Which of 12 crystals that contain tin has a shear modulus of 89 GPa, to within 3 GPa? To answer this, candidates are calculated one after another with PBEsol, using VASP.

The candidates and their volumes per atom, as known from earlier calculations, are summarised below.

```
candidate	volume per atom (Å³)
SnC (P6_3mc)	15.9
HfSnSe4 (I-4)	30.2
ZnCdNiSn (P3m1)	18.6
La3Sn (Cu3Au type)	30.3
SnC (zinc blende)	15.9
AuPdSn (I4/mmm)	18.5
RbSnAs (P6_3mc)	32.8
AgPdSnSb (P3m1)	21.4
Mg2HfSnO6 (R3)	11.4
BeAg2SnS4 (I-42m)	20.5
AuPdSn4 (P4/mmm)	23.5
Si4SnC5 (Imm2)	11.3
```

Within crystals that contain tin, earlier results suggest that the shear modulus is mostly lower where the volume per atom is larger. The candidates are chosen with this in mind.

The first candidate is AuPdSn4, whose shear modulus comes out as 9 GPa. Because the result is too low, a candidate with a smaller volume per atom followed, namely Si4SnC5 with 11.3 Å³. The calculated value is 158 GPa. The result lies above the target. Accordingly, BeAg2SnS4 was selected, whose volume per atom of 20.5 Å³ is larger. Its calculation yielded 22 GPa. The result lies below the target. Accordingly, Mg2HfSnO6 was selected, whose volume per atom of 11.4 Å³ is smaller. Its calculation yielded 93 GPa. Since the value exceeds the target, the next candidate was chosen with a larger volume per atom. This is SnC (P6_3mc), at 15.9 Å³, and the result was 89 GPa. This crystal is therefore the one sought, and the search is concluded after five runs.